We search 12 crystals that contain gallium for a crystal whose formation energy is -0.1476 eV/atom to within 0.0200 eV/atom. Each candidate is calculated separately with PBEsol, using VASP 6.6.1. The following table lists the candidates together with their known mean atomic mass.

| candidate | mean atomic mass (u) |
|---|---|
| GaInSbP (C2/m) | 84 |
| GaN (P4_2/mnm) | 42 |
| GaIn3P4 (Pmm2) | 67 |
| Al3GaIn2Sb3As3 (Cm) | 81 |
| Ga5SbAs2N2 (P1) | 65 |
| GaInSbAs (Pmc2_1) | 95 |
| Al5Ga2In3As10 (Pm) | 68 |
| AlGa4P3N2 (R3m) | 43 |
| Al2Ga4As5P (C222) | 62 |
| YGa3N4 (P-43m) | 44 |
| GaIn2Sb3 (I-4m2) | 111 |
| AlGa2BAs4 (Pm) | 60 |

The choice is guided by earlier results for crystals that contain gallium, in which a higher mean atomic mass mostly goes with a higher formation energy. Starting with GaIn2Sb3, we obtain -0.0739 eV/atom. This is too high, so we move to a crystal with a lower mean atomic mass: GaInSbP, with 84 u. It gives 0.0787 eV/atom. Contrary to the rule of thumb, GaInSbP takes us away from the target. More than the mean atomic mass is at play, so the search continues. Because the last result is too high, the next choice is Al2Ga4As5P, a crystal with a lower mean atomic mass (62 u). It gives -0.3641 eV/atom. A linear estimate from the last two results places the target near a mean atomic mass of 73 u. The nearest remaining candidate is Al5Ga2In3As10 (68 u), which yields -0.3206 eV/atom. This is too low, so we move to a crystal with a higher mean atomic mass: Al3GaIn2Sb3As3, with 81 u. It gives -0.1636 eV/atom. This crystal therefore meets the target of -0.1476 eV/atom, and the search is complete.